Which of the 15 crystals that contain erbium has a mean nearest-neighbour distance of 3.03 Å, to within 0.04 Å? The mean nearest-neighbour distance is calculated for one candidate at a time with MACE-MPA-0 in MACE. Below, the candidates are listed together with their mean atomic mass, which is known beforehand.

<table>
<tr><th>candidate</th><th>structure</th><th>mean atomic mass (u)</th></tr>
<tr><td>ErNi4Ag</td><td>F-43m</td><td>85.0</td></tr>
<tr><td>ErZn5</td><td>P6/mmm</td><td>82.4</td></tr>
<tr><td>ErNbO4</td><td>Cmmm</td><td>54.0</td></tr>
<tr><td>ErY3Ni4Sb4</td><td>P-43m</td><td>96.3</td></tr>
<tr><td>ErNbO2</td><td>R-3m</td><td>73.0</td></tr>
<tr><td>ErSc</td><td>WC type</td><td>106.1</td></tr>
<tr><td>KErZnH6</td><td>P3m1</td><td>30.9</td></tr>
<tr><td>CsErSe3S</td><td>Aem2</td><td>94.9</td></tr>
<tr><td>ErCoAuB2</td><td>I-4m2</td><td>89.0</td></tr>
<tr><td>Er2ZnSi</td><td>P4/mmm</td><td>107.0</td></tr>
<tr><td>ErRh3C</td><td>Pm-3m</td><td>97.6</td></tr>
<tr><td>ErAl2</td><td>cubic Laves</td><td>73.7</td></tr>
<tr><td>ErAlAu</td><td>half-Heusler</td><td>130.4</td></tr>
<tr><td>ErNbC2</td><td>R-3m</td><td>71.0</td></tr>
<tr><td>ErNiCuSi2</td><td>I-4m2</td><td>69.1</td></tr>
</table>

In earlier results for crystals that contain erbium, crystals whose mean atomic mass is higher mostly have a mean nearest-neighbour distance that is larger as well. This trend steers the search.

The search starts with CsErSe3S. Its mean nearest-neighbour distance comes out at 2.67 Å.

As the value falls short of the target, a crystal with a higher mean atomic mass is chosen next. This is Er2ZnSi, at 107.0 u, and the result is 3.03 Å.

This crystal meets the target of 3.03 Å, which concludes the search after two runs.